**Pressure as a handle on the lattice parameter a of HfGeO4 (I4_1/a)**

At which pressure does the lattice parameter a of HfGeO4 (I4_1/a) reach 4.8350 Å, to within 0.0050 Å? We answer this with LAK calculations in VASP. We can run the calculations at 0, 5, 10 and 20 GPa, and at no other settings.

The first run, at 0 GPa, gives 4.8881 Å. The current result is too high. We know that pressure usually shortens the lattice parameters, so we move to 10 GPa, and the value there is 4.8365 Å. That is close enough to the target of 4.8350 Å, and the search stops.